# A target minimum direct gap among crystals that contain sodium

Which of 10 crystals that contain sodium has a minimum direct gap of 1.4 eV, within 0.2 eV? To find out, we run HSE06 calculations in VASP, one candidate per run. These calculations start from structures relaxed earlier with another method, namely PBEsol.

The table gives the mean atomic mass for all the candidates, known beforehand.

```
candidate    structure  mean atomic mass (u)
K2NaScF6         Fm-3m                 26.01
Na2CuP            Cmcm                 35.12
Na2GaH4ClO4     P4/nmm                 18.27
NaCdCuTe2        P-4m2                 90.83
NaCu3O2           R-3m                 40.94
NaTaO3             R3c                 50.39
BaNaCeAsO6       F-43m                 47.14
NaLi5Sb2          P3m1                 37.65
Na2AlH4ClO4     P4/nmm                 14.70
Na3SbSe4         I-43m                 63.33
```

Because earlier results for crystals that contain sodium show a higher mean atomic mass mostly paired with a smaller minimum direct gap, the mean atomic mass guides which candidate to try.

The search opens with NaLi5Sb2, with a minimum direct gap of 2.1 eV.

The value is too high. A crystal with a higher mean atomic mass is taken next, NaCu3O2 (40.94 u), and gives 2.7 eV.

Here the rule of thumb fails, since NaCu3O2 ends up further from the target, so something besides the mean atomic mass plays a part. A higher mean atomic mass is sought next because the value is too high, and BaNaCeAsO6, with a mean atomic mass of 47.14 u, gives 3.7 eV.

That didn't go as expected. With BaNaCeAsO6 we landed further from the target, so clearly the mean atomic mass isn't all that matters. With the result too high, the next pick was Na3SbSe4, whose mean atomic mass was higher at 63.33 u. It gave 1.8 eV.

The result exceeds the target, and the search turns to a higher mean atomic mass. The choice is NaCdCuTe2, at 90.83 u, which yields 1.4 eV.

So the search is over, since this crystal is the one being looked for.